**Matching a target formation energy within a set of crystals that contain hydrogen**

Using PBEsol in CP2K 2026.2, we look for a crystal with a formation energy of -0.30 eV/atom, within 0.05 eV/atom, among 8 crystals that contain hydrogen. The candidates are calculated one by one. We start from the mean nearest-neighbour distance of each candidate, which earlier calculations provide. The values are collected below.

```
candidate          mean nearest-neighbour distance (Å)
Ca2H3NO6 (P-62m)                                1.3295
Ca2AsH3O6 (P-62m)                               1.4633
Ba2H3NO6 (P-62m)                                1.3824
KH2Br2ClO (Pc)                                  1.8285
SrMgH4 (P4/mmm)                                 2.2208
CaGaGeH (P3m1)                                  2.0945
SrGaSnH (P3m1)                                  2.1896
Sr2H3NO6 (P-62m)                                1.3533
```

Earlier results for crystals that contain hydrogen show that those with a larger mean nearest-neighbour distance mostly have a higher formation energy. We use this to guide the choice. For KH2Br2ClO, our first candidate, the calculation gives -1.10 eV/atom. Since we are below the target, we move to a larger mean nearest-neighbour distance and try SrMgH4, with a mean nearest-neighbour distance of 2.2208 Å. This gives -0.28 eV/atom. This is within the tolerance, so this crystal is the one we were looking for.